# Selecting among cadmium-doped crystals by substitution energy

Among 11 cadmium-doped crystals, we seek one with a substitution energy of 3.2 eV, allowing a deviation of 0.1 eV. Each candidate is calculated separately with PET-OMat-S, using UPET 0.3.1. For each candidate, the distance to the site's neighbours is already available from earlier calculations and is collected in the table that follows.

| candidate | crystal structure | defect | mean distance to neighbours (Å) |
|---|---|---|---|
| GaPt5P | P4/mmm | Cd-doped, cell of 28 atoms | 2.87 |
| ZnAl4Cu | I422 | Cd-doped, cell of 24 atoms | 2.77 |
| InAlSb2 | R3m | Cd-doped, cell of 28 atoms | 2.81 |
| InBN2 | P-4m2 | Cd-doped, cell of 32 atoms | 2.20 |
| CsTlBrCl | P4mm | Cd-doped, cell of 32 atoms | 2.60 |
| K2SnAs2S6 | P-3 | Cd-doped, cell of 33 atoms | 2.53 |
| SiC | zinc blende | Cd-doped, cell of 54 atoms | 2.16 |
| Al3In5As4P4 | Cm | Cd-doped, cell of 32 atoms | 2.60 |
| PaNa3F8 | I4/mmm | Cd-doped, cell of 24 atoms | 2.37 |
| ZnGa2S4 | I-4 | Cd-doped, cell of 35 atoms | 2.55 |
| SrMg2Sb2 | P-3m1 | Cd-doped, cell of 30 atoms | 2.94 |

In earlier results for cadmium-doped crystals, a lower substitution energy mostly appears together with a larger distance to the site's neighbours, and the search used this relation to decide which candidates to calculate.

1. A first calculation, for Cd-doped SrMg2Sb2, returns 0.6 eV.
2. The value falls short, so Cd-doped K2SnAs2S6 is calculated next, as its distance to the site's neighbours of 2.53 Å is smaller. This gives 0.8 eV.
3. Being below the target, this calls for a smaller distance to the site's neighbours. The next candidate is therefore Cd-doped SiC, whose distance to the site's neighbours of 2.16 Å leads to 5.7 eV.
4. According to a linear estimate based on the last two results, a distance to the site's neighbours of about 2.35 Å should meet the target. Of the remaining candidates, Cd-doped PaNa3F8 lies closest at 2.37 Å, and the calculation returns 3.1 eV.

That result matches the target of 3.2 eV, so this crystal is the one that was sought.